This record follows a search for the pressure that brings the lattice parameter a of CaCN2 (R-3m) to 3.59 Å, within 0.01 Å. All runs used PBE in CP2K. Calculations are available only at the following settings: 0, 2, 4, 6 and 8 GPa.

The first run, at 0 GPa, gives 3.73 Å.

Given that the value is too high and that pressure usually shortens the lattice parameters, the appropriate next setting is 4 GPa. It yields 3.64 Å.

A straight line through the last two runs reaches the target at about 6.2 GPa. The nearest setting available is 6 GPa, which gives 3.60 Å.

Since this is within the tolerance, the search is complete.

Here are all the runs from this section, in the order they were made.

```
pressure (GPa)  a (Å)
0                3.73
4                3.64
6                3.60
```